There are 10 crystals of three elements to choose from. We look for one with a minimum direct gap of 3.731 eV, within 0.200 eV. The minimum direct gap is calculated with WC in FLEUR, one candidate at a time. The crystal structures were relaxed beforehand with r2SCAN. We already have the mean atomic mass of each candidate. The table shows these values.

| candidate | structure | mean atomic mass (u) |
|---|---|---|
| NaGeI3 | cubic perovskite | 95.3 |
| SiGe5N8 | F-43m | 35.9 |
| GaAgSe2 | I-42d | 83.9 |
| TaCuN2 | R-3m | 68.1 |
| Li3BrO | Pm-3m | 23.3 |
| GaAl3N4 | R-3m | 25.8 |
| Rb3TeF | Pm-3m | 80.6 |
| Al4As3P | Amm2 | 45.5 |
| HfCdO3 | C2/m | 67.8 |
| RbCaF3 | cubic perovskite | 36.5 |

For crystals of three elements, earlier results link two properties. A higher mean atomic mass mostly comes with a smaller minimum direct gap. We pick candidates with this in mind.

We begin with HfCdO3, which gives 2.855 eV. The result is below the target. The next candidate should have a lower mean atomic mass. We take Al4As3P, whose mean atomic mass is 45.5 u. It gives 1.301 eV. The result for Al4As3P moved away from the target. This goes against the rule of thumb. So the mean atomic mass is not all that counts. We continue the search. We are below the target. Next is Li3BrO, with a lower mean atomic mass of 23.3 u. Its result is 4.329 eV. By a straight line through the last two results, we need a mean atomic mass of about 27.7 u. GaAl3N4 has 25.8 u, the nearest value left. Its result is 3.841 eV. This is the crystal we were looking for. The search stops here.